Which of the films that contain silicon has the wanted ionisation energy

The goal is an ionisation energy of 4.31 eV, with a tolerance of 0.10 eV, among 16 films that contain silicon. We work through them one by one with PBE calculations in GPAW 26.7.0.

Earlier calculations give us the band gap for each candidate. They are collected here:

```
candidate,crystal structure,film,band gap (eV)
Si3GeO8(100),Cmmm,9.1 Å,2.9
Si3Ge3SnC(010),Cm,3.8 Å,0.7
ZrPtSi(110),half-Heusler,10.8 Å,0.1
SiC2(11-20),P3m1,5.9 Å,0.4
MgSiN2(010),Pna2_1,6.5 Å,2.6
ZnSiAsP(11-20),–,"8 Å, As at the surface",0.1
SiGe(100),Pnma,"16.3 Å, H-capped",0.4
In2Si2O7(110),C2/m,15.7 Å,2.1
SiO2(100),–,"8 Å, O at the surface",5.5
Si2Ge3Sn(11-20),P3m1,"6.1 Å, H-capped",1.4
SiGe2Pb(010),Cm,4.2 Å,0.4
Si2Sn(100),I-4m2,"4.1 Å, H-capped",1.3
ZnSiN2(11-20),R3m,7.6 Å,1.2
HfSiC2(10-10),P6_3mc,5.8 Å,0.9
SiSn3(11-20),R3m,"6.7 Å, H-capped",1.0
TiSiO4(100),Pmn2_1,7.1 Å,1.5
```

Among films that contain silicon, a larger band gap has mostly gone with a higher ionisation energy in earlier results, so we can use the band gap as a guide.

The first candidate is MgSiN2(010), which gives 5.40 eV.

The value is above the target, so we move to Si2Ge3Sn(11-20), with its smaller band gap of 1.4 eV. It gives 4.75 eV.

If we draw a straight line through the last two points, the target sits at a band gap near 0.6 eV. The closest remaining candidate is Si3Ge3SnC(010), at 0.7 eV, which gives 4.90 eV.

The rule of thumb doesn't hold for Si3Ge3SnC(010): the result got further from the target, so other things matter besides the band gap. We're over the target, so the next candidate should have a smaller band gap. ZrPtSi(110) has 0.1 eV, and it comes out at 3.86 eV.

Since that's too low, we look for a larger band gap. For SiGe(100) the band gap is 0.4 eV, and the result is 4.32 eV.

So this crystal is the match, and the search ends after five runs.